Maximum atomic spin moment of CoRh (R-3m) versus pressure: search for a target value

Runs with PBEsol in FLEUR determine at which pressure the maximum atomic spin moment of CoRh (R-3m) comes to 1.66 μB, within 0.01 μB. Results can be obtained for 0, 4, 8 and 12 GPa, but not for intermediate or other settings.

A first run at 0 GPa gives 1.79 μB. With the value of the first run too high at the extreme setting, the search can proceed in one direction only. It continues with 4 GPa, giving 1.73 μB.

A straight line through the two latest results meets the target near 8.7 GPa, so 8 GPa is run next. It gives 1.66 μB. This is within tolerance of the target, 1.66 μB, and the search ends after three runs.